## Strain normal to the plane of ZrRuC (P-62m) as a function of biaxial strain in the (11-20) plane

Question: at which biaxial strain in the (11-20) plane does the strain normal to the plane of ZrRuC (P-62m) reach -0.94 %, within 0.20 %? Answered by calculations with PBE in VASP 6.6.1. Runs can be made only at -2.4, -1.2, +1.2 and +2.4 %.

The first run is at -2.4 % and gives 2.25 %. The value is too high. Given that a crystal that is stretched in a plane usually gets thinner across it, the appropriate next setting is -1.2 %. The run with -1.2 % gives 1.03 %. Estimate (straight line, last two runs): +0.7 %. Available setting closest to it: +1.2 %, with -0.89 %. The result lies within the tolerance around the target -0.94 %. The search stops after three runs.